**Matching a wanted density of states near the Fermi level across crystals that contain hafnium**

Which of 9 crystals that contain hafnium has a density of states near the Fermi level of 0.54 states/eV per atom, within 0.02 states/eV per atom? The density of states near the Fermi level is calculated with r2SCAN in GPAW 26.7.0, one candidate at a time. Before these calculations, all structures were relaxed with a different method, PBE.

The table below lists the mean atomic mass of every candidate, known beforehand.

```json
[
  {"candidate": "HfSi3Ge2C2", "structure": "P3m1", "mean atomic mass (u)": 54.0},
  {"candidate": "Hf2AlGa", "structure": "Cmmm", "mean atomic mass (u)": 113.4},
  {"candidate": "Hf4PtSi3", "structure": "Pm", "mean atomic mass (u)": 124.2},
  {"candidate": "Hf2Zn", "structure": "I4/mmm", "mean atomic mass (u)": 140.8},
  {"candidate": "HfGa8", "structure": "I4/mmm", "mean atomic mass (u)": 81.8},
  {"candidate": "Cs2BaHfS4", "structure": "P-3m1", "mean atomic mass (u)": 88.7},
  {"candidate": "HfN", "structure": "NiAs type", "mean atomic mass (u)": 96.2},
  {"candidate": "Hf2TiMoN4", "structure": "P4mm", "mean atomic mass (u)": 69.6},
  {"candidate": "HfNbC2", "structure": "Pmmn", "mean atomic mass (u)": 73.9}
]
```

Guide for the search: in earlier results for crystals that contain hafnium, a higher mean atomic mass mostly came with a higher density of states near the Fermi level.

The first candidate is HfGa8, with a density of states near the Fermi level of 0.47 states/eV per atom. The value falls short of the target. A crystal with a higher mean atomic mass is next, HfN with 96.2 u, and it gives 0.26 states/eV per atom. For HfN, the result lies further from the target than before. This shows that the mean atomic mass does not determine everything. To bring the value up, a crystal with a higher mean atomic mass is chosen: Hf2Zn, at 140.8 u. It gives 0.64 states/eV per atom. The linear estimate from the last two results places the target near a mean atomic mass of 129.1 u. The closest candidate left is Hf4PtSi3 (124.2 u), which yields 0.53 states/eV per atom. Hf4PtSi3 meets the target with 0.53 states/eV per atom.